Among 12 crystals that contain niobium, the one with a density of 4.3 g/cm³, within 0.3 g/cm³, is sought. The density is calculated for one candidate at a time, with SevenNet-l3i5 in SevenNet 0.13.0. The mean atomic mass of each candidate is available beforehand. It is shown here.

```
candidate,structure,mean atomic mass (u)
NbCr2Al2MoC2,P3m1,46.35
NbNi2Rh,P4/mmm,78.30
Hf2Ta2NbC5,R-3m,87.18
Hf2NbN3,P-3m1,81.98
Ta3Nb3AlPt,R3,130.45
NbCrSi3C5,P3m1,28.92
BaSrNb2O6,P4/mmm,50.68
KNaNb2O6,R3m,34.39
NbN,P6_3/mmc,53.46
ZrTa2Nb3N6,Amm2,67.99
HfTi4NbN6,P3m1,45.58
NbFePb2O6,P4/mmm,65.91
```

Among crystals that contain niobium, a higher mean atomic mass has mostly been found together with a higher density. The choice of candidates is guided by this. The first candidate is HfTi4NbN6. Its density comes out as 7.4 g/cm³. Too high a value is found. Next comes NbCrSi3C5, whose mean atomic mass is lower, at 28.92 u. The result is 4.2 g/cm³. This crystal is accordingly the one looked for, and no further crystals are examined.